This search examines 10 crystals that contain antimony for a volume per atom of 26.0 Å³, with a tolerance of 0.4 Å³. Each candidate is calculated individually with PBE, using CP2K. For all candidates, the mean atomic mass is available in advance, as shown below.

| candidate | mean atomic mass (u) |
|---|---|
| AlGaSbAs (Pmm2) | 73.35 |
| Cs2KSbI6 (Fm-3m) | 118.81 |
| NaMgSb (P4/nmm) | 56.35 |
| Li4NbSbO6 (C2) | 28.20 |
| In4SbAsP2 (C2) | 89.74 |
| Ga2In2SbP3 (Cmm2) | 72.97 |
| PdPtSbAs (P3m1) | 124.55 |
| In6Sb2As2PN (P1) | 93.94 |
| Al3In2Sb2N3 (Cm) | 59.61 |
| BiSbN2Cl2 (Cmmm) | 71.61 |

Earlier results for crystals that contain antimony show that those with a higher mean atomic mass mostly have a larger volume per atom. This guides the choice of candidates.

For In4SbAsP2, the first candidate, the volume per atom comes out as 29.8 Å³. As the result exceeds the target, the next candidate should have a lower mean atomic mass. AlGaSbAs, at 73.35 u, is chosen and yields 27.0 Å³. A linear estimate from the two latest results gives a mean atomic mass of approximately 67.50 u. Of the candidates not yet calculated, BiSbN2Cl2 lies nearest at 71.61 u, and it yields 20.7 Å³. Since the result is too low, the search moves to a higher mean atomic mass. The candidate Ga2In2SbP3, whose mean atomic mass is 72.97 u, gives 26.0 Å³. The search among the crystals is therefore complete, with this crystal meeting the target of 26.0 Å³.